## Screening aluminium-doped crystals that contain phosphorus for a target gap between filled and empty levels

The task is to find, among 11 aluminium-doped crystals that contain phosphorus, a crystal whose gap between filled and empty levels is 1.31 eV to within 0.05 eV. Each candidate is calculated separately using VASP 6.6.1 with PBE. Here are the known values of the distance to the site's neighbours for the candidates, taken from earlier calculations.

```
candidate   crystal structure                      defect  mean distance to neighbours (Å)
GaIn5As4P2                 Cm  Al-doped, cell of 24 atoms                           2.4695
Mg2CdAsP                 P3m1  Al-doped, cell of 30 atoms                           2.4860
ZnSnAsP                  Pmm2  Al-doped, cell of 32 atoms                           2.4529
In4SbAsP2                 R3m  Al-doped, cell of 32 atoms                           2.5489
Ga6AsP5                    Pm  Al-doped, cell of 24 atoms                           2.4048
Ga7AsP6                  Imm2  Al-doped, cell of 28 atoms                           2.3857
In4AsP3                   R3m  Al-doped, cell of 32 atoms                           2.4428
InBP2                   P-4m2  Al-doped, cell of 32 atoms                           2.4187
B3PN2                      Cm  Al-doped, cell of 36 atoms                           1.7657
Ga2AsP                    R3m  Al-doped, cell of 28 atoms                           2.4313
Ga4As3P                  P3m1  Al-doped, cell of 32 atoms                           2.4455
```

Among aluminium-doped crystals that contain phosphorus, earlier results show that a larger distance to the site's neighbours mostly goes with a smaller gap between filled and empty levels. I let this guide which candidate to try.

1. I started with Al-doped Ga4As3P. Its gap between filled and empty levels comes out as 0.47 eV.
2. The value is below the target. I therefore chose Al-doped Ga7AsP6, with its smaller distance to the site's neighbours of 2.3857 Å, and got 1.32 eV.

This meets the target: Al-doped Ga7AsP6 gives 1.32 eV, after two runs in total.